At what share of Ni replaced by Pd is the density of Ni4Ir4Si5Ge3 (Pm) equal to 10.418 g/cm³, within 0.020 g/cm³? PBEsol calculations in the unnamed plane-wave code give the answer. Calculations can be done at 0, 25, 50, 75 and 100 % and at no other setting.

The first run, at 50 %, gives 10.690 g/cm³.

That is too high, and one run does not show which way to go. A second run at 25 % gives 10.520 g/cm³.

A linear estimate from the last two runs puts the target near 10 %. The closest setting, 0 %, gives 10.421 g/cm³.

That result is close enough to 10.418 g/cm³. The search stops after three runs.